We want to find the biaxial strain in the (10-10) plane that brings the in-plane stress of LaCuO2 (R-3m) to -1.51 GPa, within 0.30 GPa. The in-plane stress is calculated with HSE06, using the unnamed code. Calculations can be run only at the following settings: -1.6, -0.8, +0.8 and +1.6 %.

A first run at +1.6 % gives 3.02 GPa. The value so far is too high. Since more stretching needs more tensile stress, the next run moves to -0.8 %, which gives -1.64 GPa. That result is close enough to -1.51 GPa, and the search stops. An interpolation between the runs gives about -0.733 % as the setting for exactly -1.51 GPa.